Screening of films that contain titanium for a given density of states near the Fermi level

We sought the crystal among 13 films that contain titanium whose density of states near the Fermi level is 0.762 states/eV per atom, within 0.030 states/eV per atom. The density of states near the Fermi level was calculated for one candidate at a time with PBEsol in VASP.

The following table reports, for each candidate, the mean nearest-neighbour distance obtained in earlier calculations.

| candidate | crystal structure | film | mean nearest-neighbour distance (Å) |
|---|---|---|---|
| TiFeCo2(110) | – | 8 Å, Ti at the surface | 2.386 |
| TiCu(001) | P4/nmm | 11.7 Å | 2.555 |
| TiTaSi3Ge(100) | C2 | 8.4 Å | 2.564 |
| ScTi2N3(010) | Immm | 4.3 Å | 2.063 |
| Ti3O2(10-11) | R-3c | 8.4 Å | 1.998 |
| Ti2AlRu(110) | P4/mmm | 6.6 Å | 2.611 |
| ZrTi4N5(001) | Immm | 15.1 Å | 2.065 |
| Ti2Zn(001) | I4/mmm | 10.7 Å | 2.701 |
| TiSiGe(001) | P2/c | 6.3 Å | 2.458 |
| LaTiSi2(110) | Pmn2_1 | 10.1 Å | 2.574 |
| TiWN2(10-10) | P-3m1 | 4.9 Å | 2.038 |
| TiW2(11-20) | CdI2 type | 11.1 Å | 2.650 |
| HfTi2CN2(010) | Immm | 6.6 Å | 2.115 |

The search is guided by a trend seen in earlier results for films that contain titanium. In these, a larger mean nearest-neighbour distance is mostly accompanied by a higher density of states near the Fermi level.

For the first candidate, TiTaSi3Ge(100), the density of states near the Fermi level came out as 0.570 states/eV per atom. With the result below the target, we turned to Ti2Zn(001), whose mean nearest-neighbour distance of 2.701 Å is larger. It yielded 1.355 states/eV per atom. From the last two results, a linear estimate puts the target at a mean nearest-neighbour distance of roughly 2.598 Å. Among those left, Ti2AlRu(110) is nearest with 2.611 Å. It yielded 0.904 states/eV per atom. Drawing a straight line through the last two results gives a mean nearest-neighbour distance of about 2.583 Å for the target. We chose LaTiSi2(110), at 2.574 Å, and obtained 0.775 states/eV per atom. It is therefore the crystal that was looked for. The search required four runs.